For GaInSb2 (P3m1), the task is to tune the share of Ga replaced by Al until the Poisson's ratio is 0.2673 to within 0.0004. The calculations were done with r2SCAN in VASP. Only 0, 33.3, 66.7 and 100 % are available as settings for the runs, so intermediate values can't be checked directly.

First run: 33.3 %, giving 0.2646. The value is below the target, but a single run doesn't show the direction. A second run at 0 % gives 0.2612. The linear estimate from the last two runs is about 60 %. I used the nearest available setting, 66.7 %, and got 0.2673. Good enough, as it's inside the tolerance, and the search ends there.